This section determines the pressure at which Cl (Cmce) attains an exciton binding energy of 1.7 eV, with a tolerance of 0.1 eV. All runs use G0W0+BSE in VASP 6.6.1. The crystal structures had been relaxed beforehand with a different method, HSE06+D3. The available runs are limited to 0, 1.5, 3 and 6 GPa.

Starting at 0 GPa, we obtain 3.4 eV. With the first run at the edge of the range and its value too high, one side of the range is closed. The next run is at 1.5 GPa. Its value is 2.5 eV. A linear estimate from the last two runs puts the target near 2.8 GPa. We run at 3 GPa, the closest available setting, and obtain 2.1 eV. The last step went the right way but not far enough. The next run, further on at 6 GPa, gives 1.7 eV. The tolerance is satisfied. The search therefore ends.